Using MACE 0.3.16 with MACE-MPA-0+D3(BJ), we search for the pressure at which the volume per atom of CuBiAsCl (R3m) equals 23.49 Å³, allowing 0.20 Å³. Runs can be performed at 0, 1, 2, 3 and 4 GPa, but not at any intermediate setting.

We start at 0 GPa, which gives 26.77 Å³. Because pressure lowers the volume per atom, a value that is too high points toward 1 GPa. That run gives 25.49 Å³. Fitting a straight line to the last two runs gives about 2.6 GPa. Running at 3 GPa, the nearest setting, yields 24.07 Å³. By a linear estimate the target lies near 3.8 GPa. The nearest setting we can use is 4 GPa, which gives 23.53 Å³. This meets the target: at 4 GPa, the result is 23.53 Å³, after four runs.